The question is at which biaxial strain in the (001) plane the density of GeSe (rock salt) reaches 5.391 g/cm³, within 0.020 g/cm³. We answer it with MACE-MPA-0 calculations in MACE 0.3.16. Runs exist for -1.5, 0, +1.5 and +3 %. Those are the only settings we can pick from.

Starting at 0 %, the result is 5.548 g/cm³. The current value is too high. It is known that stretching a crystal usually lowers its density. Following that, the next setting is +1.5 %, with a result of 5.399 g/cm³. That is within the tolerance, so the search ends here, after two runs.